This section identifies which of 12 crystals that contain copper reaches a mean nearest-neighbour distance of 2.5719 Å to within 0.0200 Å. Each candidate is calculated in turn with PET-OMat-S in UPET.

Below, each candidate is listed with its known mean atomic mass.

\begin{tabular}{lrr}
\hline
candidate & structure & mean atomic mass (u) \\
\hline
Y2CuO4 & I4/mmm & 43.6 \\
ZrTiCu & P4/nmm & 67.5 \\
Al6Ni4CuPt & Pm & 54.6 \\
Al6Cu2Ru & P-3m1 & 43.3 \\
Al6CuIrMo & I4mm & 57.1 \\
GaCu7 & Fm-3m & 64.3 \\
TaCuAgPt & Pmmm & 136.9 \\
Cu2AgN & P4/mmm & 62.2 \\
AlCuAg & half-Heusler & 66.1 \\
ZnCo4CuS8 & F-43m & 44.4 \\
Gd2CuO4 & I4/mmm & 63.1 \\
RbMnCuN2 & P-4m2 & 46.4 \\
\hline
\end{tabular}

Among crystals that contain copper, a higher mean atomic mass mostly goes with a larger mean nearest-neighbour distance, according to earlier results. The search uses this trend. RbMnCuN2 is calculated first and gives a mean nearest-neighbour distance of 2.1866 Å. This is below the target, so a crystal with a higher mean atomic mass is next: ZrTiCu, with 67.5 u. It gives 2.7291 Å. Drawing a straight line through the last two points gives a mean atomic mass of about 61.4 u for the target. Cu2AgN, with 62.2 u, is the nearest of those left and gives 1.9687 Å. To raise the result, we select AlCuAg, with a higher mean atomic mass of 66.1 u. Its value is 2.5627 Å. With a result matching 2.5719 Å, this crystal is the one sought, identified after four runs.